# Searching crystals of space group Fm-3m for a target band gap

We now ask which of 9 crystals of space group Fm-3m has a band gap of 3.598 eV, within 0.100 eV, calculating the band gap for one candidate at a time with PBE in Quantum ESPRESSO. Earlier calculations provide the formation energy for each of the candidates, and we collect these values in the table that follows.

\begin{tabular}{lr}
\hline
candidate & formation energy (eV/atom) \\
\hline
AuPt7 & 0.0281 \\
Cs2AgSbCl6 & -1.3367 \\
LaB12 & -0.1819 \\
Ca2ZrSnO6 & -2.6144 \\
Li6HgCl8 & -1.5789 \\
Cs2AgAsCl6 & -1.2499 \\
Cs2AgBiCl6 & -1.3910 \\
Li3Bi & -0.5445 \\
Sr6BiAsN2 & -0.8752 \\
\hline
\end{tabular}

Since earlier results for crystals of space group Fm-3m mostly pair a higher formation energy with a smaller band gap, we can use the formation energy to steer the search among these candidates.

Beginning with LaB12, we find a band gap of 0.000 eV. As the last result is too low, we pick Ca2ZrSnO6, whose formation energy of -2.6144 eV/atom is lower, and find 3.639 eV. The result lies close enough to the target of 3.598 eV, and this crystal is therefore the one sought.